**Biaxial strain in the (001) plane needed for the target volume per atom of Cu3Ag2Se4 (P-43m)**

We look for the biaxial strain in the (001) plane at which Cu3Ag2Se4 (P-43m) has a volume per atom of 21.09 Å³, within 0.01 Å³. All runs use PBEsol in VASP 6.6.1. Only the settings -1.6, -0.8, 0, +0.8 and +1.6 % are available for runs.

Run 1 at 0 % gives 21.02 Å³.

It is known that stretching a crystal usually gives it more volume. With the value too low, the next setting is +0.8 %, and it gives 21.09 Å³.

The target, 21.09 Å³, is met within tolerance. Search complete.